This entry follows a search among 10 crystals of three elements for a mean nearest-neighbour distance of 2.55 Å, to within 0.03 Å. Each candidate was calculated in turn with PBEsol in VASP.

Below are the candidates with their mean atomic mass, a property known in advance.

```
candidate         mean atomic mass (u)
Sr2Al5Ga3 (P2)                    51.9
Al3SbAs4 (P-43m)                  62.8
GaSbAs2 (R3m)                     85.3
MgCuO2 (Cmme)                     30.0
LaBN2 (P-1)                       44.4
Al8BC5 (R-3m)                     20.5
TiWGe2 (Pmm2)                     94.2
RuWMo2 (Heusler)                 119.2
NdIrGe3 (I4mm)                   110.9
TaVSi2 (R-3m)                     72.0
```

Earlier results for crystals of three elements show that those with a higher mean atomic mass mostly have a larger mean nearest-neighbour distance. This guides the choice of the next candidate.

1. Starting with RuWMo2, the calculated mean nearest-neighbour distance is 2.69 Å.
2. Since the value is too high, the next candidate should have a lower mean atomic mass. That is NdIrGe3, at 110.9 u, and it yields 2.56 Å.

So this is the crystal we were after, and no further candidates need checking.